Target: Young's modulus of 44.56 GPa, tolerance 0.90 GPa, among 8 crystals of space group Cm that contain selenium. Young's modulus is computed per candidate, using PET-MAD-S 1.6 in UPET 0.3.1.

Earlier calculations supply mean nearest-neighbour distance for all candidates, listed below.

```
candidate	mean nearest-neighbour distance (Å)
Cd10TeSe8S	2.641
Zn3Hg2PbSe6	2.535
Mg2ZnSeS2	2.402
Cd5HgTeSe5	2.673
Zn10TeSe8S	2.437
ZnHg2SeS2	2.435
Zn3HgTe2Se2	2.564
Cd2Cu4Si2TeSe7	2.390
```

Guide for the selection: in earlier results for crystals of space group Cm that contain selenium, mean nearest-neighbour distances and Young's moduli mostly move in opposite directions.

Run 1, Zn3HgTe2Se2: 55.06 GPa. Result too high. Next candidate Cd5HgTeSe5, mean nearest-neighbour distance 2.673 Å, larger than before. Result 39.12 GPa. A straight line through the last two results puts the target at a mean nearest-neighbour distance of about 2.636 Å. Closest remaining: Cd10TeSe8S (2.641 Å), giving 40.88 GPa. Search closed without a match. From the results so far and the selection rule, the wanted crystal should have a mean nearest-neighbour distance between 2.564 Å and 2.641 Å, but none of the untried candidates falls in that range. Closest result: 40.88 GPa for Cd10TeSe8S.